I am searching 12 crystals that contain cobalt for a formation energy of −0.1404 eV/atom, within 0.0200 eV/atom, calculating one candidate at a time with PBE in GPAW 26.7.0.

The mean nearest-neighbour distance for every candidate is known from previous runs. Here they are:

| candidate | mean nearest-neighbour distance (Å) |
|---|---|
| TaAlCoCu (P4mm) | 2.54 |
| AlCoNi (P3m1) | 2.49 |
| Al6CoAg (P-6m2) | 2.50 |
| HfTiCo3Si3Ge (Pm) | 2.40 |
| TaCo6Mo (P4/mmm) | 2.53 |
| CoNiSi4 (P4/mmm) | 2.33 |
| Co3Rh (Cu3Au type) | 2.57 |
| Mg2Co (CdI2 type) | 2.66 |
| Co2IrSi6 (Immm) | 2.35 |
| CoPd3Si3Ge (Pm) | 2.40 |
| Sr2CoIrO6 (I4/m) | 2.10 |
| Fe2CoNi (P3m1) | 2.50 |

Among crystals that contain cobalt, a larger mean nearest-neighbour distance has mostly gone with a higher formation energy in earlier results, so I let that guide the choice.

I started with Fe2CoNi and got 0.0602 eV/atom.

The result is above the target, so I picked HfTiCo3Si3Ge, with a smaller mean nearest-neighbour distance of 2.40 Å. Result: −0.4564 eV/atom.

A straight line through the last two results puts the target at a mean nearest-neighbour distance of about 2.46 Å. Among those left, AlCoNi comes nearest (2.49 Å), and it gives −0.1462 eV/atom.

This is within tolerance, so the search ends here after three runs.